Finding the number of layers that gives SnO2 (P6_3mc) a target band gap

At which number of layers does the band gap of SnO2 (P6_3mc) reach 2.4 eV, within 0.1 eV? Calculations with r2SCAN+D3(BJ) in VASP answer this. Calculations are available only at the following settings: 1, 2, 3 and 5 layers.

The first run, at 1 layer, gives 3.4 eV.

Starting at an extreme setting gave a value above the target. The remaining candidates therefore all lie on one side, and 2 layers is tried next. The result is 2.9 eV.

The last step went the right way but not far enough, so 5 layers comes next. It gives 2.4 eV.

Here the result meets the tolerance, and the search ends.